Screening of crystals of three elements with respect to maximum lasting d-shell moment

For a set of 14 crystals of three elements, a candidate with a maximum lasting d-shell moment of 0.7 μB, within 0.1 μB, was sought. The calculations were performed with w2dynamics and PBEsol+DMFT, one candidate at a time. The atomic positions and cell parameters had been optimized with PBEsol before these calculations were performed. DMFT describes the paramagnet at 600 K. For each candidate, the maximum instantaneous d-shell moment obtained in earlier calculations is summarized in the table below.

```
candidate          max. instantaneous moment of a d shell (μB)
SrCuO2 (P4/mmm)                                            0.8
MnGaNi2 (I4/mmm)                                           3.5
LiCo2Si (Heusler)                                          1.3
Ti3CoS6 (R-3)                                              1.5
Ni3Ag4Ir (R3m)                                             1.0
Fe4Se3S3 (R32)                                             1.7
Ti3Co4Ag (C2/m)                                            1.6
Li3NbO4 (I-42m)                                            1.4
MnCu4Sn (R3m)                                              3.8
Fe6PtGe (P4/mmm)                                           2.4
Ta3Nb2N5 (P-6m2)                                           1.6
Co3Ni4Pt (P2/m)                                            1.7
Co3NiCu4 (Pm)                                              1.7
V2AlFe3 (P4/mmm)                                           1.8
```

Earlier results for crystals of three elements show that those with a larger maximum instantaneous d-shell moment mostly have a larger maximum lasting d-shell moment. This trend was used to guide the choice of candidates.

For MnCu4Sn, the first candidate, the maximum lasting d-shell moment was calculated as 3.7 μB. The result lay above the target. Accordingly, a candidate with a smaller maximum instantaneous d-shell moment was selected, namely Ti3Co4Ag (1.6 μB), which gave 0.2 μB. Fitting a straight line to the last two results pointed to a maximum instantaneous d-shell moment of about 1.9 μB. Next was V2AlFe3, with 1.8 μB, the nearest available. Result: 0.7 μB. A value of 0.7 μB was found for V2AlFe3, which meets the target. The search thus required three runs.